Among 13 point defects in crystals that contain aluminium, we look for a maximum gap near the Fermi level of 2.0 eV within 0.1 eV. Candidates are run one after another with r2SCAN in VASP. For each candidate, the distance to the site's neighbours from earlier calculations is as follows.

\begin{tabular}{lrrr}
\hline
candidate & crystal structure & defect & mean distance to neighbours (Å) \\
\hline
AlAs & zinc blende & Sn-doped, cell of 54 atoms & 2.6180 \\
ScAlO3 & R3c & Sn-doped, cell of 40 atoms & 2.1495 \\
K2Al2Sb2O7 & P-3m1 & Si-doped, cell of 26 atoms & 1.6525 \\
Al2InN3 & Cmc2\_1 & Zn-doped, cell of 24 atoms & 2.0176 \\
AlAgS2 & I-42d & Ti-doped, cell of 32 atoms & 2.3546 \\
AlInAs2 & R3m & Se-doped, cell of 32 atoms & 2.6666 \\
InAlN2 & Cm & P-doped, cell of 36 atoms & 2.3389 \\
Al2In3As5 & Imm2 & Sn-doped, cell of 30 atoms & 2.6792 \\
TaNb3Al4O16 & Immm & Ge-doped, cell of 24 atoms & 1.9100 \\
AlBP2 & P3m1 & Si-doped, cell of 36 atoms & 2.3421 \\
AlGa2Sb3 & Cm & 8.33\% Te & 2.7741 \\
Na2LiAlH6 & Fm-3m & Pb-doped, cell of 40 atoms & 2.1364 \\
Sc2AlIn3N6 & P3m1 & Ti-doped, cell of 36 atoms & 2.1692 \\
\hline
\end{tabular}

Earlier results for point defects in crystals that contain aluminium show that those with a larger distance to the site's neighbours mostly have a smaller maximum gap near the Fermi level. This guides the choice of candidates.

1. First up is Se-doped AlInAs2: 0.7 eV.
2. The value lies below the target. Next is Ti-doped Sc2AlIn3N6, whose distance to the site's neighbours of 2.1692 Å is smaller, and it gives 1.2 eV.
3. Too low. Moving to a smaller distance to the site's neighbours, we try Ge-doped TaNb3Al4O16 (1.9100 Å) and get 1.2 eV.
4. Below target, so we choose a smaller distance to the site's neighbours. Si-doped K2Al2Sb2O7 (1.6525 Å) gives 2.1 eV.

With this result, the crystal that was looked for is found after four runs.